# Finding the strain along [001] under uniaxial stress that gives W2MoO9 (Cmmm) a target volume per atom

We search for the strain along [001] under uniaxial stress that brings the volume per atom of W2MoO9 (Cmmm) to 14.64 Å³ within 0.03 Å³, using r2SCAN+rVV10 in the unnamed code. Runs are available at -1.5, 0, +1.5 and +3 % and at no other setting.

The first run, at 0 %, gives 14.84 Å³. The value so far is too high. Since stretching a crystal usually gives it more volume, the search moves to −1.5 %, which gives 14.65 Å³. With this the search reaches 14.64 Å³ within the tolerance and stops.